To find a crystal with a band gap of 1.145 eV (tolerance 0.100 eV) among 9 crystals that contain lead, we calculated candidates individually with PBE in GPAW 26.7.0.

Below, the candidates are listed together with their formation energy, taken from earlier calculations.

```
candidate           formation energy (eV/atom)
Be3Pb3Se4S2 (P4mm)                      −0.263
BaTi3Pb2O9 (P3m1)                       −2.537
Cd4PbSe5 (Imm2)                         −0.566
TaPb2BiO6 (Fm-3m)                       −1.594
Ta6SnPb (Pm-3)                           0.117
Zr2HfPb3O9 (Cmmm)                       −2.449
SrZrTiPbO6 (I-4)                        −2.782
SrZrSnPbO6 (I-4)                        −2.353
ZrTi2Pb3O9 (Pmm2)                       −2.351
```

In earlier results for crystals that contain lead, those with a higher formation energy were mostly found to have a smaller band gap, and the candidates were selected accordingly.

The first candidate, SrZrSnPbO6, gives a band gap of 3.306 eV.

Next, Be3Pb3Se4S2 was chosen for its higher formation energy of −0.263 eV/atom, since the previous value was too high. It yields 0.000 eV.

The result falls short of the target. Moving to a lower formation energy, we calculated Cd4PbSe5 (−0.566 eV/atom) and obtained 1.171 eV.

Since its value matches the target of 1.145 eV within the tolerance, this crystal is the one that was looked for.